**Adjusting biaxial strain in the (001) plane to reach a target volume per atom in InAg6Sn (P4/mmm)**

For InAg6Sn (P4/mmm), the biaxial strain in the (001) plane is sought at which the volume per atom equals 19.298 Å³ to within 0.020 Å³. The volume per atom is calculated with PBE using VASP. The accessible settings are limited to -1.5, 0, +1.5 and +3 %, and the answer is therefore confined to these values.

The initial run at 0 % returned 19.226 Å³. Since the value so far is too low and stretching a crystal usually gives it more volume, the search continued with +1.5 %. This run gave 19.308 Å³. The target is thus met within the tolerance, and the search concludes. Interpolating between the runs, exactly 19.298 Å³ would be reached at about +1.32 %.